At what biaxial strain in its plane does the electron affinity of SnS2 (single layer) reach 5.25 eV, within 0.01 eV? Calculations with PBEsol in VASP answer this. For this search, the available settings are 0, +1, +2 and +4 %. Values in between cannot be calculated.

Run one is at +2 %. It yields 5.31 eV. The result is too high. One run says nothing about direction. So +4 % is tried. The result is 5.39 eV. Wrong direction. We turn around and try 0 %, which gives 5.20 eV. Draw a straight line through the last two results. It hits the target at about +1.1 %. We run the nearest setting, +1 %, and get 5.26 eV. This is within the tolerance. The search ends.